Which of the crystals with the wurtzite structure meets a target transverse speed of sound

Which of 14 crystals with the wurtzite structure has a transverse speed of sound of 0.8 km/s, within 0.1 km/s? The transverse speed of sound is calculated with SevenNet-l3i5 in SevenNet, one candidate at a time. From earlier calculations, the candidates have the following volumes per atom:

\begin{tabular}{lr}
\hline
candidate & volume per atom (Å³) \\
\hline
CdS & 26.235 \\
AlP & 20.860 \\
InSb & 36.577 \\
HgS & 27.116 \\
InAs & 29.548 \\
GeSn & 29.149 \\
CuBr & 23.111 \\
WN & 11.948 \\
GaN & 11.728 \\
ZnTe & 29.664 \\
GePb & 33.358 \\
InP & 26.460 \\
SiGe & 21.921 \\
InN & 16.113 \\
\hline
\end{tabular}

For crystals with the wurtzite structure, earlier results show volume per atom and transverse speed of sound mostly moving in opposite directions. A larger volume per atom therefore points to a lower transverse speed of sound. First calculated is CdS: 1.8 km/s. This is too high, so the next candidate has a larger volume per atom: GePb, at 33.358 Å³. It gives 0.8 km/s. The search ends here. This crystal meets the target of 0.8 km/s.